We have 13 point defects in crystals that contain platinum and want one with a change in volume per atom of 2.2 %, allowing 0.2 %. Calculations with PBE+D3(BJ) in VASP are made for one candidate at a time. Earlier calculations give the following values of distance to the site's neighbours for the candidates.

| candidate | crystal structure | defect | mean distance to neighbours (Å) |
|---|---|---|---|
| Zr2Pt3Se7S3 | P3m1 | 14.3% As | 2.4827 |
| Pt2TeSe2S | P3m1 | Cl-doped, cell of 24 atoms | 2.6518 |
| Pt3Se5S | P3m1 | 20% Cl | 2.6056 |
| PtSnSe4 | P-3m1 | Al-doped, cell of 24 atoms | 2.5906 |
| Pt3Te2Se4 | P3m1 | Hf-doped, cell of 36 atoms | 2.7649 |
| Pt2TeSeS2 | P3m1 | P-doped, cell of 24 atoms | 2.4574 |
| PtTeSe | P3m1 | Br-doped, cell of 27 atoms | 2.7237 |
| Pt3Se4S2 | P-3m1 | Al-doped, cell of 36 atoms | 2.5296 |
| PtSn2Se6 | P-3m1 | Hf-doped, cell of 36 atoms | 2.6762 |
| PtSnSe2S2 | P3m1 | Ga-doped, cell of 24 atoms | 2.5550 |
| Pt3Te2Se3S | P3m1 | Bi-doped, cell of 36 atoms | 2.7363 |
| PtRhO4 | P3m1 | N-doped, cell of 24 atoms | 1.9681 |
| TaPtSeS3 | P3m1 | N-doped, cell of 24 atoms | 2.1113 |

Among point defects in crystals that contain platinum, a larger distance to the site's neighbours has mostly gone together with a larger change in volume per atom in earlier results, and this guides our choice. The first candidate is Bi-doped Pt3Te2Se3S, and its change in volume per atom comes out as 1.6 %. This is too low, so we turn to a crystal with a larger distance to the site's neighbours: Hf-doped Pt3Te2Se4, whose distance to the site's neighbours is 2.7649 Å. It gives 2.3 %. The search is finished, since this crystal comes close enough to 2.2 %. It took two runs.